### Searching crystals of space group F-43m for a target band gap

The task is to find a crystal with a band gap of 2.1 eV, within 0.2 eV, among 11 crystals of space group F-43m. Calculations run one by one with rSCAN in GPAW. The crystal structures were relaxed beforehand with r2SCAN. Known mean atomic mass of each candidate:

```
candidate	mean atomic mass (u)
Au4PbBi	201
NaLiSiH6	7
NaYCo4O8	34
Li2AgSb	61
KBaHfNbO6	54
RbKTiCl6	43
Li2AuGe	71
KBaTiNbO6	41
TlClO4	51
TiMnAlPt	81
CsClO4	39
```

Earlier results for crystals of space group F-43m show a trend. Those with a higher mean atomic mass mostly have a smaller band gap. This guides the choice of the next candidate.

Starting candidate: NaYCo4O8, with 1.8 eV. The result is below the target. NaLiSiH6 has a lower mean atomic mass (7 u) and is tried next. It gives 2.1 eV. This is the crystal the search was for. The search ends.